Finding the biaxial strain in the (0001) plane for a target strain normal to the plane in GaAlN2 (P3m1)

This search concerns GaAlN2 (P3m1) and its strain normal to the plane. The target is −1.320 %, with a tolerance of 0.100 %. The setting to vary is the biaxial strain in the (0001) plane, and the runs use PBEsol in Quantum ESPRESSO 7.5. We can run calculations at the following settings only: -2.4, -1.2, +1.2 and +2.4 %.

We begin with a run at +1.2 %. This gives −0.622 %. The last value was too high. It is known that a crystal that is stretched in a plane usually gets thinner across it. We therefore try +2.4 %. With this setting the result is −1.258 %. This value is close enough to −1.320 %. The search ends after two runs.